This section determines the thickness of a film with (111) faces at which the surface energy of W (bcc) reaches 3.789 J/m², within 0.010 J/m², using PBE calculations in PySCF 2.15.1. Calculations are available only at the settings 4.6, 5.5, 6.4 and 7.4 Å.

Starting at 5.5 Å, the calculation returns 3.607 J/m².
The result lies below the target. Since one run alone does not indicate the direction, a second run follows at 6.4 Å, giving 3.763 J/m².
The last step moved in the right direction but not far enough, so the next run is made at 7.4 Å. It gives 3.791 J/m².
This is within the tolerance, and the search ends after three runs.